### Finding the right biaxial strain in the (0001) plane for a chosen in-plane stress in SnSb2Te4 (R-3m)

We look for the biaxial strain in the (0001) plane that gives SnSb2Te4 (R-3m) an in-plane stress of -1.5 GPa, within 0.2 GPa. Each run is an r2SCAN+rVV10 calculation in the unnamed code. Runs were possible at a fixed set of settings only. These were -2.4, -1.2, +1.2 and +2.4 %.

The first run is at -1.2 %. It gives -0.9 GPa. It is known that more stretching needs more tensile stress. With the value too high, the search turns to -2.4 %. The result there is -1.9 GPa. So the search stops here. The results for -2.4 % and -1.2 %, which are neighbours, enclose -1.5 GPa. Still, neither is within the tolerance. The closer result belongs to -2.4 %: -1.9 GPa. A straight line between the two would meet the target at about -1.9 %.